The Debye temperature across crystals of two elements and how to hit a target

This section looks for a crystal among 14 crystals of two elements whose Debye temperature is 370.8 K, give or take 10.0 K. Candidates are calculated one by one with PET-OMat-S in UPET. From earlier calculations, we have the following values of mean nearest-neighbour distance for the candidates.

| candidate | mean nearest-neighbour distance (Å) |
|---|---|
| CeS (rock salt) | 2.85 |
| GeSn (P3m1) | 2.65 |
| Mg3Bi2 (P-3m1) | 3.00 |
| Th2Ag (I4/mcm) | 3.12 |
| TaSe4 (P4/mcc) | 2.63 |
| BaSe (rock salt) | 3.34 |
| MnTe (rock salt) | 2.88 |
| CoPt (NiAs type) | 2.65 |
| MnAl2 (fluorite) | 2.56 |
| NiSi (P2_13) | 2.36 |
| TiW4 (C2/m) | 2.73 |
| TiGa12 (Im-3) | 2.82 |
| Al3Ga (Cmmm) | 2.87 |
| Ni3Rh5 (Cmm2) | 2.58 |

For crystals of two elements, a larger mean nearest-neighbour distance has mostly gone along with a lower Debye temperature in earlier results. That trend guides which candidate to try. Our first calculation, for TiGa12, yields 170.6 K. That is too low, so we turn to a crystal with a smaller mean nearest-neighbour distance: NiSi, whose mean nearest-neighbour distance is 2.36 Å. It gives 375.2 K. This crystal fits the target of 370.8 K, which ends the search.